The aim here is to find, among 14 crystals of space group P4/nmm, one with a volume per atom of 15.0 Å³ to within 0.5 Å³. Each candidate is calculated in turn using PBE in VASP 6.6.1. For guidance, the table below gives the known mean atomic mass of every candidate.

```
candidate    mean atomic mass (u)
InFeAsS                      69.4
LiMgP                        20.7
HfBrCl                       97.9
ScAgC2                       44.2
YFeSi                        57.6
TiNi                         53.3
TbFe4Ni6Si2                  60.8
CrWO6                        41.5
HfSiTe                      111.4
BaNaZrBiO6                   55.7
GaAuTe2                     130.5
LuFeBiO                     113.9
Pt6SbAs                     170.9
BaWGe                       131.3
```

The choice is guided by earlier results for crystals of space group P4/nmm: those whose mean atomic mass is higher mostly have a volume per atom that is larger. Our first calculation, for HfBrCl, yields 22.1 Å³. Since the result is above the target, the next candidate should have a lower mean atomic mass. We pick CrWO6 (41.5 u), which gives 15.2 Å³. This is the crystal we were looking for, so the search stops here.